At which biaxial strain in the (001) plane does the density of HfC (rock salt) reach 12.63 g/cm³, within 0.02 g/cm³? This is answered with PW91 calculations in GPAW 26.7.0. Calculations can be carried out only at the following settings: -1, -0.5, 0, +0.5 and +1 %.

A first run at +0.5 % yields 12.43 g/cm³. Because stretching a crystal usually lowers its density, a value that is too low indicates which side to search next. The choice is -0.5 %, giving 12.63 g/cm³. This is within the tolerance of the target, and the search ends.